The task is to find, among 9 crystals of space group I-4m2, one whose band gap is 3.693 eV to within 0.100 eV. Each candidate is calculated separately with r2SCAN in VASP 6.6.1.

From earlier calculations we know the formation energy of each candidate. These values are collected below.

```
candidate   formation energy (eV/atom)
Lu2H2C                         −0.3124
In2BSb2P                        0.0967
Y2GeTe4                        −1.1260
Ga3B2N5                        −0.6151
In3BiP2                        −0.2017
Sc3Ga5N8                       −1.0390
TlAgTe2                        −0.0527
Mg5SeS4                        −1.6128
ZrSiGeSnO8                     −2.5811
```

The choice is guided by earlier results for crystals of space group I-4m2, in which a higher formation energy mostly comes with a smaller band gap.

The first candidate is Y2GeTe4, with a band gap of 0.679 eV.

This is too low, so the next candidate should have a lower formation energy: ZrSiGeSnO8, with −2.5811 eV/atom. It gives 3.631 eV.

No further crystals need to be checked, since this one is within the tolerance of the target.